Task: find the biaxial strain in the plane normal to [001] that brings the minimum direct gap of KTaO3 (cubic perovskite) to 2.61 eV. The result may deviate by 0.01 eV. We compute with LDA in the unnamed code. We can run the calculation at 0, +0.6, +1.2, +1.8, +2.4 and +3 %, and at no other setting.

First run: at +1.8 %, the value is 2.64 eV. The value lies above the target. The direction is not yet known. So we try +0.6 %, which gives 2.70 eV.

A straight line through the last two runs reaches the target at about +2.40 %. The nearest available setting is +2.4 %. It gives 2.61 eV. The target of 2.61 eV is met within the tolerance. The search stops here.